Below, the pressure is varied for SrLi4TeC (R3m) until its minimum direct gap lies within 0.020 eV of 0.884 eV. The calculations were done in GPAW 26.7.0 with rSCAN. Calculations are available only at the following settings: 0, 3, 6 and 9 GPa.

Starting at 9 GPa, we obtain 0.948 eV.

With the first run at the edge of the range and its value too high, there is just one direction left. We continue with 6 GPa and obtain 0.894 eV. That is close enough to the target of 0.884 eV, and the search ends after two runs.